Using rigid-ion Morse in LAMMPS, the pressure is varied until the volume per atom of CaTiO3 (cubic perovskite) lies within 0.02 Å³ of 11.20 Å³. Runs are possible at 0, 1.5, 3 and 6 GPa only, so the answer has to be one of these settings.

A first run is made at 0 GPa and gives 11.39 Å³.

With the value too high, the choice of the next setting follows from the fact that pressure lowers the volume per atom. It is 3 GPa, with a result of 11.21 Å³.

That result lies close enough to 11.20 Å³, so no further run is needed.